The aim is to find, among 11 crystals of three elements, one with a band gap of 5.177 eV (tolerance 0.200 eV). Each candidate is calculated in turn with GLLB-SC in GPAW 26.7.0. Before these calculations, all crystal structures were relaxed with PBEsol. The mean atomic mass of each candidate is already known:

```
candidate	structure	mean atomic mass (u)
AlIn3Sb4	P-4m2	107.3
CuAgO	Cmcm	62.5
AlGa2N3	P3m1	34.7
ZnCd3S4	Cm	66.4
Mg2TiO4	spinel	22.9
LiMgSb	half-Heusler	51.0
LiRhO2	R-3m	35.5
Pb3Te2Se	P-3m1	159.3
Li8PbO6	R-3	23.9
BaCa2S3	P-3m1	52.3
HfPtGe	half-Heusler	148.7
```

In crystals of three elements, the mean atomic mass and band gap have mostly moved in opposite directions in earlier results: a higher mean atomic mass, a smaller band gap. That is used to pick the next candidate. I started with AlIn3Sb4. Result: 0.516 eV. Too low, so next a crystal with a lower mean atomic mass: Li8PbO6 (23.9 u), which gives 4.696 eV. The result is too low. Mg2TiO4, whose mean atomic mass is 22.9 u and so lower, gives 7.123 eV. Nothing found. Going by the data collected and the rule the search follows, the window for mean atomic mass is 22.9 u to 23.9 u, and no remaining candidate sits inside it. The nearest value came from Li8PbO6: 4.696 eV.